# Finding the pressure at which YNbTe2Se2 (P-6m2) reaches a target density

At what pressure is the density of YNbTe2Se2 (P-6m2) 6.597 g/cm³, to within 0.050 g/cm³? We find out with r2SCAN+D3(BJ) calculations in GPAW. Runs are possible only at 0, 2, 4, 6 and 8 GPa.

A run at 0 GPa opens the search with 6.044 g/cm³.

Because pressure raises the density, a value that is too low calls for a step toward 4 GPa. That run yields 6.568 g/cm³.

This lies within the tolerance, so the search ends after two runs.